The aim is a minimum direct gap of 3.79 eV for ScBO3 (R-3c), with a tolerance of 0.01 eV. The required biaxial strain in the (0001) plane is located by a series of LDA calculations in VASP 6.6.1. Prior to these calculations, the structures were relaxed with PBE. The settings considered here are restricted to 0, +1.2, +2.4 and +3.6 %.

The first run, at 0 %, yields 4.04 eV.

Since the result at the outermost setting already exceeded the target, only settings on one side were left. The calculation was then repeated with +1.2 %, which gave 3.96 eV.

A straight line through the last two runs reaches the target at about +3.7 %. The nearest available setting, +3.6 %, gives 3.79 eV.

The target is thus reached within the tolerance, and the search was completed after three runs.